Among 10 films that contain nitrogen, we look for an ionisation energy of 5.15 eV with a tolerance of 0.10 eV. The ionisation energy of each candidate is calculated with TPSS in VASP, one at a time. The structures used here are not relaxed with the same method. They were relaxed earlier with PBEsol. Each candidate's band gap is known from earlier calculations. The values are:

| candidate | crystal structure | film | band gap (eV) |
|---|---|---|---|
| Sc2AlN3(100) | Cmc2_1 | 16.0 Å | 1.0 |
| BN(11-20) | wurtzite | 12.7 Å | 4.2 |
| GaN(10-10) | – | 8 Å, Ga at the surface | 1.7 |
| Ga2InN3(10-10) | – | 8 Å, In at the surface | 0.3 |
| AlN(10-10) | wurtzite | 5.4 Å | 2.7 |
| ScAlGaN3(110) | I4mm | 8.6 Å | 1.7 |
| AlBN2(010) | Pmc2_1 | 5.0 Å | 2.0 |
| LuN(001) | rock salt | 9.4 Å | 0.2 |
| YN(110) | rock salt | 6.9 Å | 1.0 |
| TiSiN2O(010) | Cc | 8.7 Å | 1.8 |

Earlier results for films that contain nitrogen show that those with a larger band gap mostly have a higher ionisation energy. This rule guides the choice of the next candidate. The first calculation is for Ga2InN3(10-10) and gives 4.65 eV. This is too low, so the next candidate should have a larger band gap. We take Sc2AlN3(100), whose band gap is 1.0 eV. It gives 2.59 eV. Sc2AlN3(100) gives a result further from the target, although the rule of thumb suggested otherwise. Other factors besides the band gap play a role. The search continues. To raise the result, we choose a larger band gap. The candidate AlN(10-10) (2.7 eV) gives 5.67 eV. Linear estimate: a band gap of about 2.4 eV. Nearest candidate left: AlBN2(010), with 2.0 eV. Result: 5.11 eV. No further crystals need to be checked, because this result is within the tolerance. This crystal is the one that was looked for.